## Selection of a crystal by surface energy from films with (11-20) faces

To find which of 14 films with (11-20) faces reaches a surface energy of 1.020 J/m² to within 0.040 J/m², candidates were calculated in turn using PET-MAD-S 1.6+D3(BJ) as implemented in UPET. Values of the mean nearest-neighbour distance from earlier calculations are available for all candidates and are given in the table.

| candidate | crystal structure | film | mean nearest-neighbour distance (Å) |
|---|---|---|---|
| Zn2Cd3Se2S3(11-20) | R3m | 6.1 Å | 2.3961 |
| AlBN2(11-20) | R3m | 5.7 Å | 1.5412 |
| ScInPN(11-20) | R3m | 7.5 Å | 2.1638 |
| NaSnN(11-20) | P6_3mc | 8.3 Å | 2.1739 |
| AlInAs2(11-20) | R3m | 6.3 Å | 2.4779 |
| In2AsP(11-20) | R3m | 8.5 Å | 2.5474 |
| Ag2IBr(11-20) | R3m | 6.7 Å | 2.6796 |
| TiSiC2(11-20) | R3m | 7.9 Å | 1.8806 |
| AlGaInAs3(11-20) | P3m1 | 4.2 Å | 2.4341 |
| GaInN2(11-20) | P3m1 | 6.7 Å | 1.9380 |
| AlGaIn2P4(11-20) | P3m1 | 4.0 Å | 2.3667 |
| KBiS2(11-20) | R-3m | 6.1 Å | 2.8482 |
| AlIn2Sb2As(11-20) | P3m1 | 4.5 Å | 2.6106 |
| Zn3Cd2S5(11-20) | R3m | 7.8 Å | 2.3168 |

For films with (11-20) faces, earlier calculations indicate that the surface energy is mostly lower where the mean nearest-neighbour distance is larger. The search made use of this.

1. A calculation for Ag2IBr(11-20), the first candidate, yields 0.180 J/m².
2. As the value is below the target, NaSnN(11-20) is chosen next for its smaller mean nearest-neighbour distance of 2.1739 Å, and it gives 1.008 J/m².

Its result meets the target of 1.020 J/m² within the tolerance, which identifies it as the crystal sought.